Which of these 12 crystals that contain niobium reaches a formation energy of −0.40 eV/atom, to within 0.08 eV/atom? Candidates were calculated one by one, PBE+D3(BJ) in VASP 6.6.1. The table lists the volume per atom for each candidate, from previous calculations.

```
candidate   structure  volume per atom (Å³)
NbW3Se7S         P3m1                19.817
NbVW2S8          Pmm2                17.498
NbAlAs2Cl2       P2/m                20.091
NbSbP2Br2       P-6m2                21.246
Nb2O5            Pmmn                14.083
Nb3WTeSe7        P3m1                21.433
NbW3Te4Se4         Pm                22.340
Nb2TeS3         P-3m1                20.284
Nb2PbAs2O9     I4/mmm                12.491
TaNbO4             Cm                12.375
NbSn2SeS5        P3m1                21.556
TaNb3S8          P2/m                18.941
```

In crystals that contain niobium, the volume per atom and formation energy have mostly moved together in earlier results: a larger volume per atom, a higher formation energy. That is used to pick the next candidate. Starting with NbAlAs2Cl2, the formation energy comes out as −0.49 eV/atom. Below target, so the next candidate has a larger volume per atom: Nb2TeS3 at 20.284 Å³. It gives −0.96 eV/atom. Contrary to the rule of thumb, Nb2TeS3 lands further from the target, so more than volume per atom matters. Since the value is too low, a larger volume per atom is needed. NbW3Te4Se4, with 22.340 Å³, gives −0.36 eV/atom. This crystal meets the target within the tolerance. Total: three runs.